Among 12 germanium-doped crystals, one with a substitution energy of 1.226 eV is wanted. Results within 0.200 eV count as a match. The substitution energy comes from MACE-MPA-0 calculations in MACE 0.3.16, done for one candidate after another.

We begin with known values. The following table gives the distance to the site's neighbours of each candidate from earlier calculations.

| candidate | crystal structure | defect | mean distance to neighbours (Å) |
|---|---|---|---|
| Al5GaAs6 | Cm | Ge-doped, cell of 36 atoms | 2.49 |
| SnP | rock salt | Ge-doped, cell of 32 atoms | 2.83 |
| AlGa2N3 | Cmc2_1 | Ge-doped, cell of 24 atoms | 1.90 |
| TaNbAl6 | C2/m | Ge-doped, cell of 24 atoms | 2.81 |
| Ga3AlAs4 | P-42m | Ge-doped, −1.2% biaxial strain in the (001) plane, cell of 32 atoms | 2.49 |
| Nb2GaC | P6_3/mmc | Ge-doped, cell of 32 atoms | 3.00 |
| Ba3Nb2O8 | R-3m | Ge-doped, cell of 26 atoms | 1.79 |
| AlGa5N6 | P3m1 | Ge-doped, cell of 48 atoms | 2.26 |
| Ga3PN2 | P3m1 | Ge-doped, cell of 36 atoms | 1.94 |
| Al4Sb3P | Pmm2 | Ge-doped, +2% biaxial strain in the (001) plane, cell of 32 atoms | 2.54 |
| Ga4In2As5P | Pm | Ge-doped, cell of 24 atoms | 2.52 |
| YScAl4N6 | Cm | Ge-doped, cell of 36 atoms | 2.38 |

We use a trend to guide the search. For germanium-doped crystals, earlier results link a larger distance to the site's neighbours to a lower substitution energy in most cases.

The first crystal to be calculated is Ge-doped TaNbAl6. It gives 0.503 eV. The value lies below the target. A crystal with a smaller distance to the site's neighbours is therefore next. This is Ge-doped Al4Sb3P, at 2.54 Å. The result is 1.177 eV. The target of 1.226 eV is met within the tolerance. The search over crystals took two runs.